My goal was to find, among 11 crystals that contain arsenic, one whose volume per atom comes to 25.696 Å³ within 0.500 Å³. I ran rev-vdW-DF2 calculations in Quantum ESPRESSO for one candidate at a time. The table below gives the mean atomic mass of each candidate, known before the search.

```
candidate    structure  mean atomic mass (u)
TaAs          P6_3/mmc                127.94
SnAs2Te2Se2        R3m                 97.39
AsS          rock salt                 53.49
Au3AsSeS2           Cm                115.56
Ge2SbAsSe5        P3m1                 81.87
As4PI             P4mm                 76.26
AlB2As3           Fmm2                 45.56
AlBAs2            Pmm2                 46.91
B6AsN5           P-6m2                 17.48
Al2B2AsN3         Pmm2                 24.07
AsS             Cmc2_1                 53.49
```

Among crystals that contain arsenic, a higher mean atomic mass has mostly gone with a larger volume per atom in earlier results. I let that steer which candidate to try. The first crystal I calculated was AsS (Cmc2_1), which gave 20.780 Å³. That was too low. I tried Ge2SbAsSe5 next, with a mean atomic mass of 81.87 u, which is higher, and found 23.977 Å³. The last two points, on a straight line, suggest a mean atomic mass of about 97.13 u. Among those left, SnAs2Te2Se2 is nearest with 97.39 u. It came out at 26.583 Å³. After three runs, I have to stop the search without a match. Going by the results so far and the rule I used to pick candidates, the crystal we want should have a mean atomic mass between 81.87 u and 97.39 u, but none of the candidates I haven't tried yet falls in that range. The closest I got was SnAs2Te2Se2's, at 26.583 Å³.